# Finding the biaxial strain in the (100) plane at which ZnCdW2O8 (P2) reaches a target mean nearest-neighbour distance

Calculations with PET-OMat-S in UPET 0.3.1 are used to determine the biaxial strain in the (100) plane at which the mean nearest-neighbour distance of ZnCdW2O8 (P2) equals 1.9296 Å, within a tolerance of 0.0006 Å. The setup permits calculations at -1.5, 0, +1.5 and +3 %, and no other values can be chosen.

At 0 %, the calculation yields 1.9344 Å.

Because the current value is too high and stretching a crystal usually moves its atoms apart, the setting is moved accordingly. The run at -1.5 % gives 1.9300 Å.

This agrees with the target of 1.9296 Å within the tolerance, which concludes the search after two runs.